# Finding the pressure at which ZnS (zinc blende) reaches a target volume per atom

The task is to bring the volume per atom of ZnS (zinc blende) to 18.9 Å³, within 0.1 Å³, by changing the pressure. Each run is an AM05 calculation in ABINIT. Only a fixed set of settings can be used. These are 0, 3, 6, 9 and 12 GPa.

At 0 GPa, the first run gives 19.3 Å³. With the value too high, and knowing that pressure lowers the volume per atom, we choose 6 GPa. This run gives 18.0 Å³. A straight line through the last two runs reaches the target at about 1.8 GPa. The nearest available setting is 3 GPa. It gives 18.6 Å³. The search ends without a match. The settings 0 GPa and 3 GPa are next to each other, and 18.9 Å³ lies between their results. Both miss the tolerance. 3 GPa comes closest, at 18.6 Å³. Linear interpolation between the two gives about 1.7 GPa.